Tuning the effective hole mass of MgSe (wurtzite) by biaxial strain in the (0001) plane

Aim: to find the biaxial strain in the (0001) plane at which the effective hole mass of MgSe (wurtzite) reaches 0.715 mₑ, within 0.007 mₑ. Method: GLLB-SC calculations in GPAW 26.7.0. The structures used here come from an earlier relaxation carried out with PBEsol. No setting other than -2, -1, 0, +1 and +2 % can be used in the runs.

The first run is made at 0 % and gives 0.614 mₑ.

Below target, direction unknown. Second run at -1 %: 0.689 mₑ.

The change was in the right sense but too small. A run further along, at -2 %, yields 0.719 mₑ.

That lies within the tolerance, and no further runs are needed.

Interpolated between neighbouring runs, exactly 0.715 mₑ falls at about -1.87 %.